Among 12 crystals that contain tellurium, the task is to find one with a volume per atom of 29.570 Å³, within 0.400 Å³. The volume per atom is calculated with PBE in GPAW, one candidate at a time. The known mean atomic mass of all candidates is listed below.

```
candidate     structure  mean atomic mass (u)
CdHgTeS             R3m                 118.2
Ge2Bi2Te5            Cm                 133.5
GeSnBi4Te8         C2/m                 146.3
GaInTeSe           Amm2                  97.8
Cu2HgSiTe4        I-42m                 108.3
InTlTe2          I4/mcm                 143.6
MgZnTe2            R-3m                  86.2
Ca4Te3Se          Pm-3m                  77.8
Pb2TeSe              Cm                 155.2
GaW4Te8           F-43m                 140.5
HgCdTe2             R3m                 142.1
Ba2Ti2Te3Se3      P-6m2                  99.0
```

For crystals that contain tellurium, earlier results indicate that the volume per atom is mostly larger where the mean atomic mass is higher. The choice of candidates follows this trend.

First, GaInTeSe is calculated, giving 28.979 Å³. The result is below the target. We therefore move to a crystal with a higher mean atomic mass, namely Ba2Ti2Te3Se3 (99.0 u), which gives 29.685 Å³. This crystal meets the requirement, and the search ends here.